We look among 11 crystals of space group I4_1/a for one with a linear thermal expansion coefficient at 300 K of 4.4 ×10⁻⁶/K, within 0.4 ×10⁻⁶/K. The linear thermal expansion coefficient at 300 K is calculated with PET-OMAD-S in UPET, one candidate after another.

We begin from the Debye temperature of the candidates, taken from earlier calculations and given in the table that follows.

| candidate | elastic Debye temperature (K) |
|---|---|
| SrMoO4 | 356.1 |
| HfGeO4 | 512.1 |
| ZrSiO4 | 705.7 |
| HfSiO4 | 598.0 |
| BaWO4 | 255.1 |
| InAsO4 | 422.5 |
| BaMoO4 | 286.9 |
| GeSnO4 | 428.7 |
| CaMoO4 | 405.7 |
| ZrGeO4 | 586.7 |
| SrWS4 | 196.5 |

Among crystals of space group I4_1/a, a higher Debye temperature mostly goes with a smaller linear thermal expansion coefficient at 300 K, as earlier results show. This tells us which candidates to try first. We begin with HfGeO4, whose linear thermal expansion coefficient at 300 K comes out at 4.9 ×10⁻⁶/K. Since the value is too high, we choose HfSiO4, which has a higher Debye temperature of 598.0 K. The calculation yields 4.6 ×10⁻⁶/K. This crystal therefore meets the target of 4.4 ×10⁻⁶/K within the tolerance, and the search ends after two runs.